Calculations with PET-OMat-S, run in UPET, were used to find the biaxial strain in the (10-10) plane that brings the density of CaAuAs (P6_3/mmc) to 7.597 g/cm³, allowing a deviation of 0.010 g/cm³. For this question the available runs cover -1, 0, +1 and +2 % only.

At 0 %, the starting point, the calculation yields 7.513 g/cm³.

The value so far is too low, and since stretching a crystal usually lowers its density, the next setting to try is −1 %, which gives 7.603 g/cm³.

The value is close enough to the target of 7.597 g/cm³, which ends the search after two runs.